## A target effective hole mass among crystals that contain indium

We search 8 crystals that contain indium for an effective hole mass of 0.30 mₑ. The tolerance is 0.04 mₑ. Candidates are calculated one at a time with PBE in FLEUR. These calculations use structures that were relaxed with r2SCAN. The following table lists the minimum direct gap of the candidates. All values come from earlier calculations.

```
candidate          minimum direct gap (eV)
Sc2InN3 (P-3m1)                      2.099
AlIn2As2P (I-4m2)                    0.631
ScInO3 (R32)                         3.170
AlIn2SbP2 (I-4m2)                    0.403
InTlS2 (R-3m)                        1.157
InCdS2Cl (P2/m)                      0.780
InB2PN2 (P3m1)                       0.387
YScIn2N4 (Cm)                        1.254
```

Among crystals that contain indium, a larger minimum direct gap mostly goes with a larger effective hole mass. Earlier results show this. It guides which candidate to try next.

We start with ScInO3. The result is 1.44 mₑ. The last result is too high. So the next candidate has a smaller minimum direct gap: InCdS2Cl, at 0.780 eV. It gives 1.03 mₑ. Above the target, so we move to a smaller minimum direct gap. InB2PN2 (0.387 eV) yields 0.31 mₑ. This crystal is the one sought. The search took three runs.